# Searching among crystals that contain selenium for a given minimum direct gap

Which of 12 crystals that contain selenium has a minimum direct gap of 0.576 eV, give or take 0.040 eV? To answer this, we calculate the minimum direct gap of one candidate after another, using PBEsol in GPAW. The structures entering these calculations come from an earlier relaxation with PBE.

We can use the mean atomic mass, which is already known for all candidates, and which the table below lists.

| candidate | mean atomic mass (u) |
|---|---|
| RuSe2 (Pnnm) | 86 |
| CuBiSeO (P4/nmm) | 92 |
| Ge2Sn2Te3Se (Cm) | 106 |
| BaAg2Se2 (I4/mmm) | 102 |
| Cd3TeSeS (Imm2) | 96 |
| Na3PSe4 (P-42_1c) | 52 |
| ZrHfSe4 (P2_1/m) | 98 |
| Al2GaInSe6 (Cm) | 71 |
| NaLi2TiCuSe4 (P-42m) | 52 |
| ZnHgPb6Se8 (P2/m) | 134 |
| MgCdSeS (Pmm2) | 62 |
| Sc2Sb2Te5Se (Pm) | 105 |

Since earlier results for crystals that contain selenium show that those with a higher mean atomic mass mostly have a smaller minimum direct gap, we let the mean atomic mass guide our choice.

We begin the search with Na3PSe4, obtaining a minimum direct gap of 1.049 eV. Since we are above the target, the next candidate should have a higher mean atomic mass. We choose RuSe2, whose mean atomic mass is 86 u, and get 1.073 eV. Against our expectation, the result for RuSe2 moved away from the target, a reminder that the mean atomic mass is only a rough guide. The search continues. Since we are above the target, the next candidate should have a higher mean atomic mass. We choose Ge2Sn2Te3Se, whose mean atomic mass is 106 u, and get 0.437 eV. A straight line through the last two results puts the target at a mean atomic mass of about 102 u. Nearest remaining: BaAg2Se2 (102 u), which gives 0.565 eV. The search among the crystals is complete, since this one meets the target of 0.576 eV.